Among 13 crystals that contain hafnium, a crystal is sought whose mean nearest-neighbour distance equals 2.518 Å to within 0.030 Å. Candidates are calculated one after the other with LDA in SIESTA. The following table gives the mean atomic mass of every candidate, which is known in advance.

| candidate | mean atomic mass (u) |
|---|---|
| ZrHfTi2O8 (I-4) | 41.1 |
| HfSnO4 (Cmmm) | 60.2 |
| HfSn3O8 (P2/m) | 55.2 |
| HfAlCoCu (Pmm2) | 82.0 |
| ZrHfSe2S2 (P-3m1) | 82.0 |
| Hf2SeS3 (P3m1) | 88.7 |
| Hf3TiAlSi3 (Pm) | 86.8 |
| Hf3C2N (I4/mmm) | 95.6 |
| HfSiTe (P4/nmm) | 111.4 |
| ScHfW2Mo2 (Imm2) | 130.5 |
| HfSiO4 (F-43m) | 45.1 |
| Hf3TiC4 (Cmmm) | 78.9 |
| HfW3S4O4 (Cmmm) | 76.9 |

The choice is guided by earlier results for crystals that contain hafnium, in which those with a higher mean atomic mass mostly also have a larger mean nearest-neighbour distance. The first candidate is ZrHfTi2O8, whose mean nearest-neighbour distance comes out as 1.886 Å. Since the value is too low, a candidate with a higher mean atomic mass follows, namely Hf2SeS3 with 88.7 u. The calculation gives 2.532 Å. For Hf2SeS3, the value of 2.532 Å falls within the tolerance, which concludes the search after two runs.